## GaN (wurtzite): setting the minimum direct gap by varying the biaxial strain in the (0001) plane

The question is at which biaxial strain in the (0001) plane the minimum direct gap of GaN (wurtzite) reaches 2.292 eV, within 0.020 eV. This is answered by calculations with r2SCAN in the unnamed plane-wave code. Calculations can be carried out at -2, -1, 0, +1 and +2 % only.

Starting at 0 %, the result is 2.351 eV.

The value is above the target. Since a single run does not show which way to go, a second one was made at +1 %, giving 2.243 eV. No setting was found that meets the tolerance. The target of 2.292 eV lies between the results for the neighbouring settings 0 % and +1 %, but neither result falls within tolerance. The closest is +1 %, with 2.243 eV. A straight line between the two results reaches the target at about +0.5 %.